### Which of the cadmium-doped crystals has the wanted substitution energy?

The question here is which of 10 cadmium-doped crystals reaches a substitution energy of 1.6 eV, give or take 0.1 eV. We calculated the substitution energy one candidate at a time, using LDA in VASP. Here are the distances to the site's neighbours of all the candidates, as found in earlier calculations.

```
candidate  crystal structure                                                               defect  mean distance to neighbours (Å)
AlGa2InO6                 R3                                           Cd-doped, cell of 40 atoms                            2.229
TiTaAl6                 Cmmm  Cd-doped, +1.5% biaxial strain in the (001) plane, cell of 32 atoms                            2.853
Sc2VN3                 P-3m1                                           Cd-doped, cell of 24 atoms                            2.244
Ti3Hg             Cu3Au type                                           Cd-doped, cell of 32 atoms                            2.851
In2S3                   R-3c                                           Cd-doped, cell of 30 atoms                            2.635
GaInAs2                 P3m1                                           Cd-doped, cell of 32 atoms                            2.549
Ga3InO6                   R3                                           Cd-doped, cell of 40 atoms                            2.206
InAlSb2                  R3m                                           Cd-doped, cell of 28 atoms                            2.757
ScIn3O6                   R3                                           Cd-doped, cell of 40 atoms                            2.249
Al2GaP3                 P3m1                                           Cd-doped, cell of 24 atoms                            2.484
```

Earlier results for cadmium-doped crystals show that those with a larger distance to the site's neighbours mostly have a lower substitution energy. We used this to guide which candidate to try. The first candidate is Cd-doped Ti3Hg, and its substitution energy comes out as 0.6 eV. The value is below the target, so we picked Cd-doped In2S3, which has a smaller distance to the site's neighbours (2.635 Å). Its result is 1.4 eV. From a straight line through the last two results, the target lies at a distance to the site's neighbours of about 2.581 Å. The nearest candidate left is Cd-doped GaInAs2, with 2.549 Å, giving 0.6 eV. This goes against the rule of thumb: Cd-doped GaInAs2 takes us further from the target. Clearly the distance to the site's neighbours does not decide everything, so we continued. Since the result is too low, I moved to Cd-doped Al2GaP3, whose distance to the site's neighbours is smaller at 2.484 Å. The result is 1.6 eV. Since this is within the tolerance of the target, we can stop here.